Among 10 crystals of space group Pmm2 that contain tin, we look for one with a bulk modulus of 110.7 GPa, to within 3.0 GPa. Each candidate is calculated in turn, with PET-OMat-S in UPET 0.3.1.

Earlier calculations give us the volume per atom of every candidate, listed below.

| candidate | volume per atom (Å³) |
|---|---|
| V2GeSnH2 | 11.70 |
| NiCuSnBi | 19.48 |
| Ge2SnAs | 22.06 |
| SiSn2Pb | 33.83 |
| Si2SnC | 17.89 |
| Co3CuAg2Sn2 | 15.26 |
| NiCuAgSn | 15.48 |
| CaLaSn5Pb | 28.10 |
| ZnSnAsP | 24.71 |
| GeSnPbC | 24.47 |

We can use a trend from earlier results. For crystals of space group Pmm2 that contain tin, the bulk modulus is mostly lower where the volume per atom is larger.

We begin with V2GeSnH2, which gives 124.7 GPa. Above the target, so we choose NiCuAgSn, whose volume per atom of 15.48 Å³ is larger, and obtain 108.7 GPa. Close enough to 110.7 GPa. This crystal is the one we were after.